The mean nearest-neighbour distance of CsMnI3 (P6_3/mmc) depends on the biaxial strain in the (0001) plane. We look for the setting that gives 3.2057 Å, within 0.0020 Å. Each run uses MACE-MPA-0 in MACE 0.3.16. The runs exist for 0, +1, +2 and +3 %, and for no other settings.

The first run, at 0 %, gives 3.1753 Å. Our current result is too low. Because stretching a crystal usually moves its atoms apart, we choose +1 % next. That run gives 3.1859 Å.

We draw a straight line through the last two results. It hits the target near +2.9 %. We run at +3 %, the closest setting, and get 3.2066 Å. That is close enough to 3.2057 Å, and we stop here after three runs.

Here are all the runs in order.

| strain (%) | mean nearest-neighbour distance (Å) |
|---|---|
| 0 | 3.1753 |
| 1 | 3.1859 |
| 3 | 3.2066 |